### Finding a crystal with the wanted work function among films that contain arsenic

The question was which of 10 films that contain arsenic had a work function of 3.1 eV, within 0.1 eV. I calculated the work function for one candidate at a time with PBEsol in GPAW.

Values of mean nearest-neighbour distance for all candidates were available from earlier calculations, as follows:

```
candidate          crystal structure    film  mean nearest-neighbour distance (Å)
Ca2Y2As2C(11-20)               P-6m2   6.2 Å                               2.5532
TaGaAs(001)                       C2  18.0 Å                               2.5875
SrAg2As2(100)                 P4/nmm  11.0 Å                               2.7180
Ti4ZnAs4Se(001)               I4/mmm   5.1 Å                               2.5057
CoAs2(001)                    P2_1/c   5.3 Å                               2.2452
As3P(10-11)                     R-3m  10.8 Å                               2.4021
Ba2AuPtAs2(11-20)              P-6m2   4.4 Å                               2.6745
CeNi2As2(100)                 I4/mmm   4.0 Å                               2.3937
KSnAs(10-10)                  P6_3mc  10.7 Å                               2.8655
IrAs2(010)                    P2_1/c  12.2 Å                               2.4068
```

Earlier results for films that contain arsenic showed that those with a larger mean nearest-neighbour distance mostly had a smaller work function, so I used that to guide the choice.

First I calculated Ba2AuPtAs2(11-20). Its work function was 3.3 eV. That was too high, so I took a crystal with a larger mean nearest-neighbour distance next: SrAg2As2(100), with a mean nearest-neighbour distance of 2.7180 Å. It gave 4.1 eV. The step to SrAg2As2(100) led away from the target, against expectation, so the mean nearest-neighbour distance did not tell the whole story. The search continued. Since the value was too high, I went for KSnAs(10-10), with a larger mean nearest-neighbour distance of 2.8655 Å. It came out at 3.1 eV. Since that was close enough to 3.1 eV, this crystal was the one sought.